The question was which of 11 crystals of space group P3m1 that contain sulfur has a minimum direct gap of 1.6 eV, to within 0.1 eV. I calculated the minimum direct gap for one candidate at a time with HSE03 in VASP. Bear in mind that the structures were relaxed with a different method, PBEsol, before these runs. We already have the mean atomic mass for all of them, as listed here.

```
candidate  mean atomic mass (u)
In2CS                      68.4
Cd2SeS                     84.0
HgPbSeS                   129.7
Mg3HgTe3S                  86.0
CdZnS2                     60.5
LiInS2                     46.5
Zn2HgSeS2                  79.1
Zn3BeSeS3                  47.5
LiAlS2                     24.5
MgPbSeS                    85.6
Mg2HgSeS2                  65.4
```

Earlier results for crystals of space group P3m1 that contain sulfur show that those with a higher mean atomic mass mostly have a smaller minimum direct gap, and I used that to guide the choice.

For In2CS, the first candidate, the minimum direct gap came out as 0.3 eV.

With the result too low, I turned to LiAlS2, which has a lower mean atomic mass (24.5 u), and obtained 2.4 eV.

A straight line through the last two results puts the target at a mean atomic mass of about 41.2 u. Of those left, LiInS2 comes nearest with 46.5 u, and it gave 1.5 eV.

This crystal fits the target, so no further candidates needed checking.